Search over biaxial strain in the (001) plane for a target band gap of SrCaTi2O6 (Cmmm)

This section finds the biaxial strain in the (001) plane giving SrCaTi2O6 (Cmmm) a band gap of 2.256 eV, within 0.007 eV, using r2SCAN calculations in GPAW. Calculations are available only at -2, -1, 0, +1 and +2 %.

Starting value: 2.329 eV at 0 %. This is too high. A single run does not show which direction lowers the value, so a second run is made at −2 %. It gives 2.393 eV. A linear estimate based on the last two runs gives +2.3 %. The closest available setting is +2 %. It yields 2.256 eV. The result matches 2.256 eV within the tolerance. The search ends after three runs.